A target ionisation energy among sheets that contain antimony

Out of 13 sheets that contain antimony, one with an ionisation energy of 5.79 eV is sought, within 0.04 eV. Each candidate is calculated in turn with r2SCAN+rVV10 in VASP 6.6.1.

Previous calculations provide the band gap for all candidates:

| candidate | form | band gap (eV) |
|---|---|---|
| BiSb5Te6Se3 | 2 layers | 0.6 |
| BiSbTeSe2 | single layer | 1.1 |
| Sb4Se3S3 | 2 layers | 0.8 |
| GeSnSb4Te8 | single layer | 0.6 |
| BSb | single layer | 0.4 |
| Ge2Sb2Se5 | single layer | 0.7 |
| Ge2Sb2S5 | single layer | 0.7 |
| Sb4Te3Se3 | 2 layers | 0.3 |
| MnSb2F12 | 2 layers | 2.5 |
| Bi4Sb2Te8S | 2 layers | 0.7 |
| Bi2Sb2Te4SeS | single layer | 0.9 |
| PbSb2Te4 | single layer | 1.0 |
| SnSb2Te4 | single layer | 0.8 |

Previous results for sheets that contain antimony suggest a link: a larger band gap mostly comes with a higher ionisation energy. The choice of candidates follows this. The first candidate is SnSb2Te4. Its ionisation energy comes out as 4.95 eV. Too low. The search moves to a larger band gap and takes PbSb2Te4 (1.0 eV). Its result is 5.24 eV. The value lies below the target, so the next candidate needs a larger band gap. BiSbTeSe2, with 1.1 eV, gives 5.80 eV. That matches the target of 5.79 eV, so this is the crystal sought. The search stops here.